The aim here is to find the biaxial strain in the (001) plane that gives Cu4AgAs3S4 (Pm) a density of 4.871 g/cm³, within 0.007 g/cm³. All runs use PBE, in GPAW 26.7.0. Runs are available only at -1.5, -0.75, 0, +0.75 and +1.5 %.

At +1.5 %, the first run gives 4.823 g/cm³. So far the value is too low. It is known that stretching a crystal usually lowers its density. The search therefore moves to 0 %, which gives 4.892 g/cm³. A straight line through the last two runs reaches the target at about +0.46 %. The nearest setting available is +0.75 %. It gives 4.857 g/cm³. No setting meets the target of 4.871 g/cm³. It lies between the results for 0 % and +0.75 %, which are neighbours. Both miss the tolerance. The nearest result is 4.857 g/cm³, from +0.75 %. Linear interpolation puts the target at about +0.45 %.